Question: which of 11 films with (010) faces has a net spin moment per atom of 0.535 μB, within 0.050 μB? The net spin moment per atom is calculated with PBE in Quantum ESPRESSO 7.5, one candidate at a time. Density of states near the Fermi level for each candidate, from earlier calculations:

\begin{tabular}{lrrr}
\hline
candidate & crystal structure & film & DOS within 0.2 eV of the Fermi level (states/eV per atom) \\
\hline
CoAuSe4(010) & P2\_1/c & 12.0 Å & 0.57 \\
TaVO4(010) & Cmmm & 6.7 Å & 0.51 \\
Co3NiCu(010) & Imm2 & 3.5 Å & 1.36 \\
Fe2Co(010) & Fmmm & 10.1 Å & 0.75 \\
Ti4GaCdSi2(010) & – & 10 Å, Cd at the surface & 0.89 \\
CoNiCuSn(010) & P2\_1/m & 8.6 Å & 0.99 \\
NbMnB2(010) & Amm2 & 9.6 Å & 0.70 \\
CoNiCu(010) & Imm2 & 9.0 Å & 1.22 \\
CoNiPt(010) & Imm2 & 9.1 Å & 1.30 \\
La2Ni2SiC3(010) & – & 9 Å, Si at the surface & 0.60 \\
Al3CoCuRu(010) & Amm2 & 6.2 Å & 0.63 \\
\hline
\end{tabular}

Earlier results for films with (010) faces show that a higher density of states near the Fermi level mostly goes with a larger net spin moment per atom. This guides the choice.

Starting with CoAuSe4(010) gives a net spin moment per atom of 0.093 μB. That is too low. So the next candidate has a higher density of states near the Fermi level: NbMnB2(010), with 0.70 states/eV per atom. It gives 0.513 μB. This is the crystal searched for. The search ends.